The aim is to find the strain along [100] under uniaxial stress at which the minimum optical phonon frequency of GeSnO4 (Cmmm) reaches 137.91 cm⁻¹, within 0.50 cm⁻¹. This is determined by calculations with PET-MAD-S 1.6 in UPET 0.3.1. Calculations are available only at the following settings: 0, +1.5, +3 and +4.5 %.

Run 1 is made at 0 % and gives 136.10 cm⁻¹.
The first run used the extreme setting at one end of the available range, and its value was already too low. Only settings on one side of it could therefore raise the value, and the next run used +1.5 %, which gave 136.81 cm⁻¹.
From a straight line through the two latest runs, the target lies at about +3.8 %. The nearest setting available is +4.5 %. It gives 150.47 cm⁻¹.
The runs at +1.5 % and +4.5 % enclose the target, so the next run is placed at +3 %, yielding 139.28 cm⁻¹.
The search ends without a match. The settings +1.5 % and +3 % are adjacent, and their results bracket the target of 137.91 cm⁻¹, yet both fall outside the tolerance. The closest result, 136.81 cm⁻¹, belongs to +1.5 %. A straight line between the two results meets the target at approximately +2.2 %.